## Locating the target density of states near the Fermi level in a screen of crystals that contain ruthenium

Using PBEsol in the unnamed code, we calculate the density of states near the Fermi level of 11 crystals that contain ruthenium one by one until one reaches 1.1 states/eV per atom within 0.1 states/eV per atom. The mean nearest-neighbour distance of each candidate is known from earlier calculations:

| candidate | mean nearest-neighbour distance (Å) |
|---|---|
| Al4Co2AgRu (I4/mmm) | 2.477 |
| BaCaRu2O6 (Pm) | 2.085 |
| Ir3Ru4 (R-3m) | 2.666 |
| ZrRuN2 (P4/mmm) | 2.201 |
| GaAgPtRu (F-43m) | 2.671 |
| ZnNiRu2 (P4/mmm) | 2.578 |
| TiNb2Ru3 (P-3m1) | 2.666 |
| Ni2RuSi6 (Immm) | 2.344 |
| RhRu5 (R32) | 2.632 |
| NiRhRu2 (P3m1) | 2.555 |
| ThRu3Si2 (P6/mmm) | 2.545 |

Among crystals that contain ruthenium, a larger mean nearest-neighbour distance has mostly gone with a higher density of states near the Fermi level in earlier results, and the choice follows this. Starting with ZnNiRu2, we obtain a density of states near the Fermi level of 1.3 states/eV per atom. Too high. We move to a smaller mean nearest-neighbour distance and take Al4Co2AgRu (2.477 Å), which gives 0.4 states/eV per atom. The last two results, joined by a straight line, point to a mean nearest-neighbour distance near 2.556 Å. Among those left, NiRhRu2 at 2.555 Å is closest, and it gives 1.2 states/eV per atom. This crystal is therefore the one looked for. Search complete after three runs.